### Sr2RuSnO6 (C2/m): reaching a target density by varying the biaxial strain in the (100) plane

Here I looked for the biaxial strain in the (100) plane that gives Sr2RuSnO6 (C2/m) a density of 6.172 g/cm³, allowing a deviation of 0.010 g/cm³. All runs used MACE-MPA-0 in MACE 0.3.16. One thing to be aware of is that the setting cannot be varied freely. Runs are possible at -1, 0, +1 and +2 % and at no other values.

Starting at 0 %, the value is 6.145 g/cm³. The current result is too low, and stretching a crystal usually lowers its density. Putting those two together, the next setting to try was -1 %. It gave 6.215 g/cm³. Between -1 % and 0 % there is no setting left to try, and neither result is within the tolerance of the target. The target, 6.172 g/cm³, lies between them. The nearest result is that of 0 %, 6.145 g/cm³, and a linear interpolation puts the crossing at about -0.4 %.